Target: a mean nearest-neighbour distance of 1.7646 Å ± 0.0020 Å for MgSiN2 (Pna2_1). Parameter varied: thickness of a film with (100) faces. Method: PBEsol, VASP 6.6.1. Only the settings 5.3, 7.9, 10.6 and 13.2 Å are available for the calculations.

The first run is made at 5.3 Å and gives 1.7449 Å.

Since the result at the extreme setting was already too low, the search continues on the one remaining side with 7.9 Å, which gives 1.7658 Å.

This is within the tolerance, and the search ends.